## The minimum direct gap of crystals of space group P3m1 and a search for a target value

I have 10 crystals of space group P3m1 to choose from and want one with a minimum direct gap of 4.604 eV, within 0.100 eV. The minimum direct gap is calculated with PBE0 in the unnamed plane-wave code, candidate by candidate. The geometries were fixed in advance by a relaxation with PBE, and these calculations used them as they were. The mean atomic mass of each candidate is already known and is listed below.

| candidate | mean atomic mass (u) |
|---|---|
| Si4PbC5 | 38 |
| HfSi4C5 | 35 |
| YScAlN3 | 34 |
| YAlInN3 | 45 |
| YAlGaN3 | 38 |
| Al3As2P | 44 |
| Ga2InAs2P | 73 |
| In3As2P | 88 |
| Si4GeC5 | 25 |
| Ga3As2P | 65 |

I choose the next candidate using a trend from earlier results: in crystals of space group P3m1, a higher mean atomic mass mostly comes with a smaller minimum direct gap.

The first candidate is YAlInN3. Its minimum direct gap comes out as 3.665 eV. Since the value is too low, I choose a crystal with a lower mean atomic mass, namely Si4GeC5 at 25 u. Its result is 4.544 eV. So this is the crystal the search was after, and I stop here.